Calculations with the unnamed plane-wave code at the PBEsol level were carried out candidate by candidate to find which of 8 films that contain iodine has an electron affinity of 3.65 eV within 0.07 eV. From earlier calculations, the mean nearest-neighbour distance is available for all candidates. These values are listed below.

\begin{tabular}{lrrr}
\hline
candidate & crystal structure & film & mean nearest-neighbour distance (Å) \\
\hline
SrBiIO2(100) & Cmcm & 8.8 Å & 2.44 \\
NaInI2(010) & – & 12 Å, Na at the surface & 3.17 \\
BaScIO2(100) & Cmcm & 6.0 Å & 2.35 \\
AlGaAg2As2I2(100) & C2 & 6.1 Å & 2.52 \\
PtI2(001) & P2\_1/c & 10.2 Å & 2.60 \\
InTlI2(010) & – & 12 Å, Tl at the surface & 3.23 \\
SrCaSbI(110) & P4/mmm & 9.9 Å & 3.16 \\
Cs2PtI2Br4(110) & – & 8 Å, I at the surface & 2.77 \\
\hline
\end{tabular}

Since earlier results for films that contain iodine show that a larger mean nearest-neighbour distance mostly goes with a smaller electron affinity, the candidates are chosen with this in mind.

For the first candidate, BaScIO2(100), the calculation gives 3.80 eV. Being too high, this led us to a candidate with a larger mean nearest-neighbour distance, namely AlGaAg2As2I2(100) (2.52 Å), for which the calculation gives 3.67 eV. With this result, the search has found the crystal it was looking for, after two runs.